Locating a specified band gap among crystals that contain calcium

The task is to find which of 9 crystals that contain calcium has a band gap of 1.1 eV, within 0.2 eV. The band gap is calculated for one candidate at a time with rSCAN in VASP.

Values of the volume per atom, known from earlier calculations, are available for every candidate:

| candidate | structure | volume per atom (Å³) |
|---|---|---|
| BaSr2CaSb2O | I4mm | 31.421 |
| BaCa2PbBiSbS | I4mm | 34.443 |
| Ca2ZrSnO6 | Fm-3m | 13.397 |
| CaPbP2 | I-42d | 29.413 |
| CaSnS2 | R-3m | 24.123 |
| BaCaMg4P4 | P2/m | 23.328 |
| CaPd2As2 | I4/mmm | 18.920 |
| CaO | rock salt | 13.783 |
| CaF2 | fluorite | 13.383 |

Earlier results for crystals that contain calcium show that those with a larger volume per atom mostly have a smaller band gap. The search uses this to choose the next candidate.

1. The first run, for CaF2, yields a band gap of 8.0 eV.
2. To lower the result, the search moves to a larger volume per atom, choosing BaCa2PbBiSbS (34.443 Å³). Its result is 0.6 eV.
3. The linear estimate from the last two results is a volume per atom of about 33.020 Å³. The closest remaining candidate is BaSr2CaSb2O, with 31.421 Å³. It gives 1.2 eV.

The result is close enough to the target, and the search stops at this crystal.